**Matching the volume per atom of CoPt3 (Cu3Au type) to a goal through the strain along [110] under uniaxial stress**

Using MEAM in LAMMPS 22 Jul 2025, we look for the strain along [110] under uniaxial stress that brings the volume per atom of CoPt3 (Cu3Au type) to 14.276 Å³, with a tolerance of 0.006 Å³. The available settings are limited to -1.5, -0.75, 0, +0.75 and +1.5 %.

We start at 0 % and get 14.340 Å³.

Our current value is too high, and stretching a crystal usually gives it more volume. The search therefore moves to −1.5 %, which gives 14.278 Å³. The result is close enough to the target, so we are done after two runs.